This section follows a search for the biaxial strain in the (11-20) plane at which the minimum direct gap of Hf3Sn3N8 (R-3m) equals 0.503 eV within 0.020 eV, using r2SCAN+rVV10 in VASP. The atomic positions and cell shapes had already been relaxed with PBEsol before the present calculations. Runs exist for -2, -1, 0, +1 and +2 % and for no other settings, so the question has to be answered on this grid.

The first run, at 0 %, gives 0.636 eV. We are above the target, and with only one run the way forward is not clear. At -1 % the value is 0.686 eV. A straight line through the last two runs reaches the target at about +2.7 %. The nearest setting available is +2 %, which gives 0.346 eV. Drawing a straight line through the last two results, we expect the target near +0.6 %. We run the closest available setting, +1 %, and obtain 0.495 eV. This is within the tolerance of the target, so the search ends here.